The goal: among 11 crystals of three elements, find a minimum direct gap of 2.5 eV. Within 0.2 eV is fine. The minimum direct gap comes from HSE12s, run in the unnamed plane-wave code, candidate by candidate. The structures weren't relaxed with the same method. That was done beforehand with HSE06. First, the mean atomic mass. We already have it for all of them:

\begin{tabular}{lrr}
\hline
candidate & structure & mean atomic mass (u) \\
\hline
LaNbO4 & I4\_1/a & 49 \\
ZrCdO3 & R-3 & 50 \\
ZnGeO3 & Pnma & 37 \\
CaCu2Te2 & P-3m1 & 84 \\
HC2N3 & Cmc2\_1 & 11 \\
Ag2SiTe3 & Cmc2\_1 & 104 \\
CaCu2Se2 & P-3m1 & 65 \\
HgZnTe2 & I-42d & 130 \\
Ca2SnO4 & Pbam & 38 \\
MgZrO3 & R-3 & 33 \\
CaCu2S2 & P-3m1 & 46 \\
\hline
\end{tabular}

Here is a useful trend. Among crystals of three elements, when the mean atomic mass is higher, the minimum direct gap is mostly smaller. Earlier results show this. We follow it.

Start with LaNbO4. It comes out at 6.2 eV.

Too high. So next we want a higher mean atomic mass. That's HgZnTe2, at 130 u. It gives 1.1 eV.

Put a straight line through the last two results. It puts the target at a mean atomic mass of about 108 u. Of those left, Ag2SiTe3 comes closest, at 104 u. It gives 1.4 eV.

The value is too low, so we move to a lower mean atomic mass. We take CaCu2Te2 (84 u) and get 2.4 eV.

That matches 2.5 eV. This is the one. It took four runs.